## Mg2ZnO3 (Immm): the thickness of a film with (001) faces needed for a target electron affinity

Calculations with PBEsol in VASP determine at which thickness of a film with (001) faces the electron affinity of Mg2ZnO3 (Immm) reaches 3.59 eV, to within 0.03 eV. The crystal structures were relaxed beforehand with PBE. The accessible settings are limited to 4.5, 9.1, 13.6 and 18.1 Å.

Starting at 9.1 Å, the value is 3.13 eV. One run cannot show the direction for a value below the target. A run at 18.1 Å is added and gives 3.00 eV. The step took the value away from the target. Going to 4.5 Å instead gives 3.59 eV. That result meets the target of 3.59 eV within the tolerance. The search stops after three runs.

The complete list of runs, in the sequence they were carried out, is given here.

```
thickness (Å)  electron affinity (eV)
9.1                              3.13
18.1                             3.00
4.5                              3.59
```